Target volume per atom for GaN (wurtzite) through adjustment of the biaxial strain in the (0001) plane

Using PET-OMat-S+D3(BJ) in UPET, we look for the biaxial strain in the (0001) plane at which the volume per atom of GaN (wurtzite) equals 11.2 Å³ to within 0.1 Å³. Keep in mind that calculations can be run only at -1.5, -0.75, 0, +0.75 and +1.5 %, so the answer has to be one of these settings.

The first run, at 0 %, gives 11.5 Å³. The result so far is too high, and stretching a crystal usually gives it more volume. On that basis the search continues with -0.75 %, which returns 11.4 Å³.

Following a straight line through the last two runs leads to roughly -2.25 %. The closest available setting, -1.5 %, yields 11.2 Å³. That is close enough to the target of 11.2 Å³, and the search stops after three runs.